Which of the 14 crystals of space group R-3m that contain nitrogen reaches an elastic constant C13 of 133.32 GPa, within 4.00 GPa, follows from calculations with PBEsol in the unnamed code, run for one candidate at a time.

For each candidate, the formation energy is already known from earlier calculations:

```
candidate  formation energy (eV/atom)
ScGaN2                        -1.0804
HgCN2                          0.4844
InCu2N                         0.5029
YGaN2                         -0.8973
ScTiN2                        -2.0142
Sc3N2                         -1.6672
Ti3AlN4                       -1.7389
InCd2N                         0.3737
SnN3                           0.7163
Ti3N2                         -1.6515
Ga4InN5                       -0.0521
ZrSi5N8                       -0.9798
ScAlN2                        -1.6375
Y3AlN4                        -1.5691
```

For crystals of space group R-3m that contain nitrogen, earlier results link a higher formation energy to a lower elastic constant C13 in most cases. The choice of the next candidate follows this trend.

1. A calculation for InCd2N, the first candidate, gives an elastic constant C13 of 48.63 GPa.
2. Too low. A candidate with a lower formation energy follows, namely ScTiN2 at -2.0142 eV/atom, and yields 135.43 GPa.

The search ends here, after two runs, with this crystal as the answer.